Target: a density of 3.79 g/cm³ for SiGe (Pmma), within 0.01 g/cm³. Variable: biaxial strain in the (001) plane. Method: PET-OMat-S in UPET 0.3.1. The available settings are restricted to -1, -0.5, 0, +0.5 and +1 %.

The first run, at 0 %, gives 3.81 g/cm³.

With the result too high, the search turns to the side indicated by physics: stretching a crystal usually lowers its density. Accordingly, +1 % is run next and returns 3.76 g/cm³.

Fitting a straight line to the last two results puts the target near +0.40 %. The run is made at +0.5 %, the nearest available setting, and gives 3.79 g/cm³.

The value is within the tolerance. The search ends.

The table that follows summarizes every run, in the order in which it was made.

```
strain (%)  density (g/cm³)
0                      3.81
1                      3.76
0.5                    3.79
```